## The maximum zone-centre phonon frequency without LO shift of NbTeF2 (P4/mmm) as a function of biaxial strain in the (001) plane, and where it meets the target

To see at which biaxial strain in the (001) plane NbTeF2 (P4/mmm) attains a maximum zone-centre phonon frequency without LO shift of 468.06 cm⁻¹, within 20.00 cm⁻¹, we run a sequence of calculations with PBEsol in SIESTA. We should keep in mind that runs can only be made at the following settings: 0, +1.2, +2.4 and +3.6 %.

A first run at 0 % yields 550.21 cm⁻¹. With the first run at one end of the range and its value too high, there is only one direction left to search. +2.4 % comes next and yields 430.36 cm⁻¹. The straight line through the two most recent results crosses the target close to +1.6 %. So we run at +1.2 %, the nearest setting, and get 506.86 cm⁻¹. Here the search ends without a match. The settings +1.2 % and +2.4 % are neighbours, and the target of 468.06 cm⁻¹ falls between their results, but neither result lies within the tolerance. The closer of the two is +2.4 %, at 430.36 cm⁻¹. A straight line between the two results would reach the target at about +1.8 %.